This search covers 10 crystals that contain cadmium. The target band gap is 2.04 eV, with a tolerance of 0.10 eV. One candidate at a time is calculated with SCAN, using VASP. The geometries come from an earlier relaxation with PBEsol, a separate method. For every candidate, the mean atomic mass is known beforehand. The following table gives it.

| candidate | mean atomic mass (u) |
|---|---|
| ZnCdSi2O6 (R3) | 33.00 |
| HgCdTe2 (P-4m2) | 142.05 |
| ZnCdSn2O6 (R3) | 51.12 |
| CdO (rock salt) | 64.20 |
| ZnCdGeSnO6 (R3) | 46.51 |
| ZnCdGe2O6 (R3) | 41.90 |
| ZnCdAsBr (R3m) | 83.15 |
| Zn3Cd3HgSe7 (R3m) | 91.91 |
| VCdO3 (P4mm) | 42.27 |
| HgCdTe2 (R-3m) | 142.05 |

Within crystals that contain cadmium, crystals with a higher mean atomic mass mostly show a smaller band gap. This comes from earlier results. It guides which candidate we try. HgCdTe2 (R-3m) is the first candidate. It gives a band gap of 0.00 eV. This result is too low. A crystal with a lower mean atomic mass is tried next. That is ZnCdAsBr, with a mean atomic mass of 83.15 u. It gives 0.00 eV. This is below the target. A lower mean atomic mass should help. ZnCdSi2O6 has a mean atomic mass of 33.00 u, and its result is 3.61 eV. A linear estimate from the last two results points to a mean atomic mass of about 54.81 u. The closest remaining candidate is ZnCdSn2O6, with 51.12 u. Its result is 1.76 eV. Drawing a straight line through the two latest results gives a mean atomic mass of about 48.38 u. The nearest candidate left is ZnCdGeSnO6, with a mean atomic mass of 46.51 u. Its result is 2.04 eV. This is within the tolerance of the target. This crystal is the one we were looking for.